### Tuning the minimum optical phonon frequency of TiAl (P4/mmm) through the pressure

The goal is to find the pressure at which the minimum optical phonon frequency of TiAl (P4/mmm) comes to 289.63 cm⁻¹, give or take 1.00 cm⁻¹. The tool for this is PBEsol, run in GPAW 26.7.0. Runs were possible at a fixed set of values, namely 0, 2, 4, 6 and 8 GPa.

A first run at 0 GPa returns 271.99 cm⁻¹. The first result, from an end of the range, was too low. All remaining settings lie on one side of it. The next choice is 2 GPa. That run returns 278.21 cm⁻¹. By a linear estimate, the target lies near 5.7 GPa. The next run uses the closest setting, 6 GPa. It returns 289.14 cm⁻¹. The value falls within the tolerance. With three runs, the search is complete.

Here are all the runs, in the order they were carried out.

| pressure (GPa) | min. optical phonon at Γ (cm⁻¹) |
|---|---|
| 0 | 271.99 |
| 2 | 278.21 |
| 6 | 289.14 |